Among 11 crystals of space group C2 that contain oxygen, the task is to find a crystal whose transverse speed of sound is 3.25 km/s to within 0.08 km/s. The transverse speed of sound is calculated with MACE-MPA-0, in MACE, candidate by candidate.

Earlier calculations give the following volume per atom for each candidate.

```
candidate,volume per atom (Å³)
Si3C2O10,15.6
Na3LiAl4O8,12.6
Y2TaNbO8,12.8
Mg2ZnCdO4,10.8
KInP2O7,16.8
SiC3O8,9.1
TiSi2GeO8,16.7
Zn2GeO3,12.9
ScInGe2O7,13.2
GeC2O6,9.6
LuYSi2O7,13.1
```

The choice is guided by earlier results for crystals of space group C2 that contain oxygen: where the volume per atom is larger, the transverse speed of sound is mostly lower.

The search starts with LuYSi2O7, which gives 3.57 km/s.

As the value is above the target, ScInGe2O7 is chosen next for its larger volume per atom of 13.2 Å³. It yields 3.24 km/s.

Close enough to 3.25 km/s, so this crystal is the one looked for.